I search for the biaxial strain in the (0001) plane at which the density of GaPb3 (P6_3/mmc) comes to 9.81 g/cm³, accepting a deviation of 0.01 g/cm³. Each run is a MACE-MPA-0 calculation in MACE. Runs are only possible at 0, +1, +2 and +3 %.

I start at 0 %, which gives 9.89 g/cm³.

The result is too high. I know that stretching a crystal usually lowers its density, so the next setting is +2 %. It gives 9.72 g/cm³.

The straight line through the last two runs crosses the target at about +0.9 %. I therefore calculate at +1 %, the nearest setting, which yields 9.80 g/cm³.

That is close enough to the target of 9.81 g/cm³, and I stop.

The following table gathers the runs in sequence, from the first to the last.

```json
[
  {"strain (%)": 0, "density (g/cm³)": 9.89},
  {"strain (%)": 2, "density (g/cm³)": 9.72},
  {"strain (%)": 1, "density (g/cm³)": 9.80}
]
```